In this example we ask at which strain along [001] under uniaxial stress the transverse strain of In2AsP (P-4m2) reaches 0.32 %, within 0.07 %. We answer the question with calculations using SevenNet-l3i5+D3(BJ) in SevenNet. It should be kept in mind that runs are possible at -2, -1, +1 and +2 % and at no other settings.

A first calculation is made at +1 %. The result is -0.34 %. Our result is too low, and we use what is known to decide the next step. As a crystal that is stretched in one direction usually shrinks across it, the appropriate setting is -1 %. With it we obtain 0.35 %. This is within the tolerance of the target, so the search ends here after two runs. Interpolation between the runs places the exact value of 0.32 % at about -0.91 %.